At which strain along [11-20] under uniaxial stress does the volume per atom of ScInN2 (R3m) hit 14.780 Å³, within 0.004 Å³? We find out by running PBEsol calculations in Quantum ESPRESSO. We can run the calculations at 0, +0.75, +1.5 and +2.25 % and at no other settings.

First up is 0 %, giving 14.747 Å³.

So far the result is too low. We know that stretching a crystal usually gives it more volume, so that points to +1.5 % as the next setting. It gives 14.809 Å³.

A straight line through the last two runs reaches the target at about +0.80 %. The nearest available setting is +0.75 %, which gives 14.780 Å³.

Close enough to the target of 14.780 Å³, so we are done after three runs.

For reference, here are all the runs described above, in the order they were made:

```
strain (%),volume per atom (Å³)
0,14.747
1.5,14.809
0.75,14.780
```